We look for the pressure at which MgNi3C (Pm-3m) has a Drude plasma energy of 3.45 eV. A difference of 0.01 eV is allowed. The runs use r2SCAN in the unnamed code. Before these calculations, all structures had been relaxed with PBEsol. Only a fixed set of settings can be used. These are 0, 3, 6 and 12 GPa.

The first run, at 3 GPa, gives 3.49 eV. This lies above the target. A second run at 0 GPa shows the direction. It gives 3.45 eV. This meets the target. The search is over after two runs.